One at a time, 12 films with (10-10) faces that contain tellurium are examined with PBEsol in Quantum ESPRESSO 7.5 to find a crystal whose electron affinity comes to 4.17 eV, within 0.04 eV. For each candidate, the band gap is already known from previous calculations:

| candidate | crystal structure | film | band gap (eV) |
|---|---|---|---|
| Cd3TeSe2(10-10) | P6_3mc | 11.4 Å | 0.862 |
| MgTe(10-10) | wurtzite | 11.9 Å | 2.451 |
| SbTe(10-10) | P-3m1 | 5.0 Å | 0.259 |
| CdTe(10-10) | wurtzite | 15.9 Å | 1.100 |
| PtTe2(10-10) | CdI2 type | 3.5 Å | 0.391 |
| MgZnCdTe3(10-10) | P6_3mc | 3.9 Å | 2.016 |
| Zn3Te2Se(10-10) | – | 11 Å, Se at the surface | 1.516 |
| Pb3Te2Se(10-10) | P-3m1 | 15.5 Å | 0.515 |
| ZnTe(10-10) | P6_3mc | 3.7 Å | 1.954 |
| Zn4TeSe3(10-10) | – | 14 Å, Te at the surface | 0.988 |
| HgTe(10-10) | P3_221 | 13.0 Å | 0.841 |
| Cd3Te2S(10-10) | – | 12 Å, S at the surface | 1.001 |

For films with (10-10) faces that contain tellurium, earlier work suggests a general tendency: where the band gap is larger, the electron affinity is mostly smaller. The search makes use of this.

The first candidate is ZnTe(10-10), whose electron affinity comes out as 3.50 eV. The last result lies below the target, which points to a crystal with a smaller band gap. Cd3TeSe2(10-10), at 0.862 eV, produces 4.44 eV. Linear estimation gives a band gap of about 1.176 eV for the target. Among the candidates left, CdTe(10-10) lies nearest at 1.100 eV, and its result is 4.15 eV. This is the crystal the search was meant to find, and it took three runs to reach it.